PBEsol calculations in VASP locate the biaxial strain in the (0001) plane that gives HgZnTe2 (R3m) a mean nearest-neighbour distance of 2.688 Å, within 0.001 Å. The setup permits calculations at 0, +1, +2 and +3 % and at no other settings.

Starting at +3 %, the result is 2.703 Å.

The current result is too high, and stretching a crystal usually moves its atoms apart. The search therefore tries +1 % next and obtains 2.688 Å. The result lies within the tolerance, which ends the search after two runs.